### Search over pressure for a wanted volume per atom of VMoN2 (P4/mmm)

The pressure at which the volume per atom of VMoN2 (P4/mmm) reaches 8.99 Å³, within 0.03 Å³, was determined by calculations with PET-OMAD-S in UPET 0.3.1. No runs can be made at settings other than 0, 5, 10, 15 and 20 GPa.

The search was started at 0 GPa, where 9.24 Å³ was obtained. It is known that pressure lowers the volume per atom. With the current value too high, the search was therefore moved to 10 GPa, where 8.97 Å³ was found. This agrees with the target of 8.99 Å³ within the tolerance. In total, two runs were made. An interpolation between the runs places exactly 8.99 Å³ at about 9.26 GPa.